The volume per atom of SnSeS (Cc) as a function of strain along [010] under uniaxial stress

We seek the strain along [010] under uniaxial stress that brings the volume per atom of SnSeS (Cc) to 31.40 Å³. The tolerance is 0.03 Å³. Calculations use MACE-MPA-0 in MACE 0.3.16. Calculations are available only at -1.6, -0.8, 0, +0.8 and +1.6 %.

A first run at 0 % yields 31.27 Å³. Because stretching a crystal usually gives it more volume, a result that is too low points to +1.6 %. That setting gives 31.56 Å³. A straight line through the last two points meets the target near +0.72 %. We take +0.8 %, the nearest setting, which gives 31.42 Å³. The result lies within the tolerance. The search ends after three runs.